Search over 9 crystals that contain boron for an effective hole mass of 0.66 mₑ within 0.05 mₑ. Method: PBEsol in VASP, one candidate per run.

Known band gaps of the candidates, from earlier calculations:

```
candidate   structure  band gap (eV)
InBSbP            R3m            0.4
GaB3N4          P-43m            3.6
AlGaBN3          P3m1            2.7
Al5B2N7           R3m            2.9
Cu2B2Te3S          C2            0.8
ScGa4BN6         P3m1            2.2
Y2Al3BN6           Cm            2.0
MgBe5B4O12       P2/m            5.2
B5Sb4As           R3m            0.6
```

Among crystals that contain boron, a larger band gap has mostly gone with a larger effective hole mass in earlier results, and the choice follows this. The first run, for B5Sb4As, gives 0.21 mₑ. Below the target, so a larger band gap is needed: ScGa4BN6, at 2.2 eV, gives 0.71 mₑ. So this crystal is the one sought.